This section determines the share of S replaced by Te for which GaInS2 (R3m) attains a lattice parameter a of 3.732 Å, to within 0.030 Å, using PBE+D3(BJ) calculations in the unnamed plane-wave code. It should be kept in mind that the runs are restricted to the settings 0, 25, 50, 75 and 100 %.

The search begins at 100 %, where the result is 4.258 Å. With the first run at an extreme setting and its value too high, all remaining choices lay on one side. Of these, 50 % was taken next. Its result was 4.009 Å. The last step went in the right direction but not far enough, so the next run is made further on, at 25 %. It gives 3.858 Å. The last two runs define a straight line that crosses the target at about 4 %. Of the available settings, 0 % is closest, and it yields 3.742 Å. This is close enough to the target to end the search, which took four runs in total.